Tuning the melting point of PbSe (rock salt) by pressure

At which pressure does the melting point of PbSe (rock salt) come to 1642 K, within 20 K? We answer this with calculations using r2SCAN in VASP. A machine-learned potential gave a first melting point, which was then corrected to r2SCAN. Runs are possible only at 0, 1, 2 and 4 GPa, and the search therefore stays within this set.

We begin with a run at 0 GPa. It gives 1322 K. The value from the first run is too low. That run used an extreme setting, so the search moves to the one side left open and tries 2 GPa. The result is 1530 K. The last two runs define a line that meets the target at roughly 3.1 GPa. We take the nearest setting, 4 GPa, and get 1647 K. The value falls within the tolerance. We stop the search.